Of 14 crystals of three elements, which reaches a minimum direct gap of 0.875 eV (tolerance 0.100 eV)? Each candidate is calculated in turn with HSE06 in VASP. The crystal structures were relaxed beforehand with rev-vdW-DF2. The table gives the known mean atomic mass of each candidate.

| candidate | structure | mean atomic mass (u) |
|---|---|---|
| Al3B5N8 | Pm | 15 |
| ZrSn3S8 | Pm | 59 |
| CdSn3O4 | P4mm | 67 |
| CdSiCl6 | R3 | 44 |
| AlBN2 | Cmm2 | 16 |
| Sn8Se7S | Pm | 96 |
| GePbO2 | P4/nmm | 78 |
| GeBi2Te4 | R-3m | 143 |
| ZnHgS2 | P-3m1 | 83 |
| GeSb2Se4 | R3m | 90 |
| MnBiS3 | C2/m | 72 |
| La2GeI2 | R-3m | 121 |
| GeSiC2 | P-6m2 | 31 |
| Ge3SnBr8 | P-6m2 | 81 |

For crystals of three elements, mean atomic mass and minimum direct gap have mostly moved in opposite directions in earlier results: a higher mean atomic mass, a smaller minimum direct gap. Candidates are picked accordingly.

First run on Ge3SnBr8: 2.912 eV.

A higher mean atomic mass should lower the result. Candidate GeBi2Te4 (143 u) gives 0.860 eV.

This crystal is the one sought. Search complete.